Finding the biaxial strain in the (100) plane that gives Mg2SiSnAs4 (I-4) a chosen band gap

Our task is to find the biaxial strain in the (100) plane at which Mg2SiSnAs4 (I-4) has a band gap of 1.980 eV, within 0.010 eV. Calculations with HSE06, run in VASP, will answer it. The choice is restricted to -2, -1, 0, +1 and +2 %, since these are the only settings at which a run can be made.

The search opens with a run at 0 %, which gives 1.911 eV. Too low, then. One point says nothing about direction, so we add a run at -2 % and obtain 1.979 eV. This result lies within the tolerance, which completes the search.